We look for the pressure that brings the lattice parameter c of AlGaIn6N8 (Pm) to 10.99 Å, with a tolerance of 0.01 Å. The calculations use PET-MAD-S 1.6 as implemented in UPET. The choice is restricted to the settings 0, 3, 6, 9 and 12 GPa, since runs are possible at these values only.

We start at 0 GPa, which gives 11.21 Å.
So far the value is too high. Since pressure usually shortens the lattice parameters, the next run moves to the side that this points to, with 3 GPa, and gives 11.15 Å.
From a linear estimate based on the last two runs, the target lies at about 11.0 GPa. Running at 12 GPa, the nearest available setting, yields 10.99 Å.
With the result inside the tolerance around the target of 10.99 Å, the search is complete.